## The density as a criterion for choosing among crystals that contain europium

Which of 10 crystals that contain europium has a density of 10.5 g/cm³, within 0.1 g/cm³? The density is calculated for one candidate at a time with MACE-MPA-0 in MACE. For each candidate, the mean atomic mass is known in advance, as listed below.

```
candidate,mean atomic mass (u)
Eu2TeO (R-3m),111.9
Eu2Al3In (R-3m),83.3
EuAl2GaAs (P3m1),70.1
LaEuAl6Ru4 (P6/mmm),71.4
KEuHfWO6 (F-43m),64.9
EuHfTiPbO6 (F-43m),68.2
CaEuHfTiO6 (F-43m),51.4
EuLu3Cd2Hg2 (P-4m2),162.9
EuAlGa2Pt (Imm2),102.7
BaEuAl8 (Cmmm),50.5
```

In earlier results for crystals that contain europium, the mean atomic mass and the density mostly rise together, so a higher mean atomic mass points to a higher density. This rule informs the choice.

For EuAl2GaAs, the first candidate, the calculation yields 5.1 g/cm³.

The next candidate, EuLu3Cd2Hg2, has a higher mean atomic mass of 162.9 u, since the last result was too low. It gives 10.5 g/cm³.

With this result the target is met within the tolerance. This crystal is the answer, and the search took two runs.